Using LAMMPS with EAM, runs for Pd (fcc) at different values of share of Pd replaced by Au are made until the Debye temperature comes within 6.0 K of 210.1 K. Runs can be done at 0, 25, 50, 75 and 100 % only.

At 0 %, the first calculation returns 278.3 K. With the starting run at the edge of the range and its value too high, all remaining candidates lie on one side. Result for 50 %: 206.7 K. This meets the tolerance. Search finished.